The question here is at which pressure the minimum direct gap of Na2Se (antifluorite) reaches 4.61 eV, to within 0.01 eV. We answer it with TASK calculations in GPAW. Before these calculations, the structures had been relaxed with another method, PBEsol. Keep in mind that the search is limited to the settings 0, 1, 2 and 3 GPa, because runs can only be carried out at these.

The first run, at 2 GPa, gives 4.78 eV. That is higher than we want. One run alone does not show which way the setting should change, so a second run follows at 1 GPa, giving 4.70 eV.

The last two runs define a straight line, and it meets the target at about -0.1 GPa. Since 0 GPa is the nearest setting we can use, we run there and find 4.61 eV. That is close enough to the target of 4.61 eV, and no further runs were needed. In total the search took three runs.